The question considered here is at which biaxial strain in the (001) plane the band gap of BiBrO (P4/nmm) reaches 1.970 eV, to within 0.010 eV. It is answered by calculations with LDA in FLEUR. These calculations start from structures that had been relaxed with PBE+D3(BJ). Only the settings 0, +0.8, +1.6 and +2.4 % are accessible to calculation.

Starting at 0 %, one obtains 2.044 eV. A value that is too high at the extreme setting used first confines the search to one side. Accordingly, the next run is made at +1.6 % and gives 1.896 eV. According to a straight line through the last two points, the target lies at about +0.80 %. Of the available settings, +0.8 % is nearest. It yields 1.970 eV. The run at +0.8 %, giving 1.970 eV, satisfies the target of 1.970 eV. In all, three runs were made.